### Identifying a crystal with the required longitudinal speed of sound from among crystals of space group R3

This memo sets out a search among 14 crystals of space group R3 for a longitudinal speed of sound of 3.8 km/s within 0.1 km/s, calculating one candidate at a time with SevenNet-0 in SevenNet 0.13.0. The candidates and their known mean atomic masses are listed below.

| candidate | mean atomic mass (u) |
|---|---|
| ScIn3O6 | 48.5 |
| ScGa3O6 | 35.0 |
| Co3IrSi3Ge | 65.7 |
| HfCd2SnO6 | 61.8 |
| ScFeBiSbO6 | 52.8 |
| AlIn3O6 | 46.7 |
| Si5Sn3 | 62.1 |
| ScAl3O6 | 22.2 |
| Ni3RuSi4 | 48.7 |
| ZrTiMn2O6 | 34.5 |
| LiTaNbAgO6 | 48.5 |
| ScAlIn2O6 | 39.8 |
| ZrHf3Mo2N6 | 75.2 |
| CsNaPb2F6 | 68.4 |

Among crystals of space group R3, a higher mean atomic mass has generally gone with a lower longitudinal speed of sound in earlier results, and the search is steered accordingly.

1. Starting with AlIn3O6, the longitudinal speed of sound comes out at 6.2 km/s.
2. Being too high, this points towards a higher mean atomic mass. The candidate CsNaPb2F6, with a mean atomic mass of 68.4 u, gives 2.8 km/s.
3. From the last two results, a linear estimate puts the target at a mean atomic mass of roughly 62.0 u. Among those left, Si5Sn3 is nearest with 62.1 u. It yielded 3.8 km/s.

This is the crystal sought, and the search ends after three runs.